This search targets a density of 5.057 g/cm³ (within 0.050 g/cm³) for NiSi2 (fluorite) by varying the share of Ni replaced by Ru. All runs use PBE in Quantum ESPRESSO. Only the settings 0, 25, 50, 75 and 100 % could be computed, so the answer has to be chosen from among them.

My first run, at 100 %, gives 5.707 g/cm³. My first result, obtained at one limit of the settings, exceeded the target. With only one direction left to explore, I ran 75 % next and obtained 5.515 g/cm³. A straight line through the last two runs reaches the target at about 15 %. The nearest available setting is 25 %, which gives 5.026 g/cm³. This is close enough to 5.057 g/cm³ to meet the tolerance, and I stopped there.